**Looking among crystals that contain selenium for one with a given minimum direct gap**

The question is which of 9 crystals that contain selenium has a minimum direct gap of 0.9 eV, within 0.1 eV. The minimum direct gap is calculated for one candidate at a time with TPSS in VASP 6.6.1. The geometries used here come from an earlier relaxation with PBE. The mean atomic mass is already known for every candidate and is listed below.

| candidate | structure | mean atomic mass (u) |
|---|---|---|
| Zn3CdSe4 | R3m | 78.05 |
| Zn2TeSe | P3m1 | 84.33 |
| MgCdSeS | Pmm2 | 61.94 |
| Li3PSe4 | I-42m | 45.96 |
| GeSnSb4Se8 | Cm | 93.58 |
| Ag6BiSbSe6 | R3 | 103.70 |
| Zn4SeS3 | P3m1 | 54.58 |
| Cd2SeS | P-4m2 | 83.96 |
| Mg2SeS | P3m1 | 39.91 |

Earlier results for crystals that contain selenium show that those with a higher mean atomic mass mostly have a smaller minimum direct gap, which helps guide the choice of the next candidate.

For the first candidate, Zn2TeSe, the calculated minimum direct gap is 0.6 eV.

Being too low, this calls for a candidate with a mean atomic mass that is lower. Zn3CdSe4, at 78.05 u, gives 0.9 eV.

This is the one we were after, which ends the search after two runs.